The aim is to find the share of Cl replaced by Br at which the lattice parameter c of YTaCl8 (P2) reaches 6.4936 Å, to within 0.0090 Å. Calculations with PET-OMat-S+D3(BJ) in UPET are used for this. Only the following settings can be calculated: 0, 25, 62.5, 87.5 and 100 %.

First run: 6.5634 Å at 100 %. The first run used a setting at one end of the available range, and its value was too high. Only settings on one side therefore remain, and the next is 87.5 %, which gives 6.4956 Å. The result is close enough to the target, and no further runs are needed.